### Search over biaxial strain in the (110) plane for a wanted in-plane stress in MnFe3 (P4/mmm)

For MnFe3 (P4/mmm), find the biaxial strain in the (110) plane that gives an in-plane stress of -4.612 GPa, within 0.400 GPa. Method RPBE, program VASP 6.6.1. Runs are possible only at -2, -1, +1 and +2 %.

The first setting, +1 %, gives 2.128 GPa.

Because more stretching needs more tensile stress and the current value is too high, -2 % is tried next. It gives -4.412 GPa.

That meets the target of -4.612 GPa within tolerance after two runs. Search complete.